Among 9 sheets that contain phosphorus, the aim is to find a crystal with an ionisation energy of 4.79 eV, within 0.06 eV. The calculations use PBE+D3(BJ) in GPAW 26.7.0 and treat one candidate at a time.

Values of the mean nearest-neighbour distance for all candidates come from earlier calculations and are shown here.

```
candidate,form,mean nearest-neighbour distance (Å)
Pd3P2S8,2 layers,2.12
GeP,3 layers,2.36
AgSbP2Se6,single layer,2.34
ZnPS3,3 layers,2.14
ZnPTe3,2 layers,2.49
AsP,2 layers,2.31
Ge2AsP,single layer,2.40
SbPO4,single layer,1.63
P2Se3,single layer,2.30
```

Since earlier results for sheets that contain phosphorus show that those with a larger mean nearest-neighbour distance mostly have a lower ionisation energy, the mean nearest-neighbour distance of each candidate offered a guide to where its ionisation energy would lie.

P2Se3 is calculated first. Its ionisation energy is 5.44 eV. The result is too high. Turning to a larger mean nearest-neighbour distance, the next candidate is ZnPTe3 (2.49 Å), which gives 4.77 eV. ZnPTe3 meets the target with 4.77 eV, after two runs.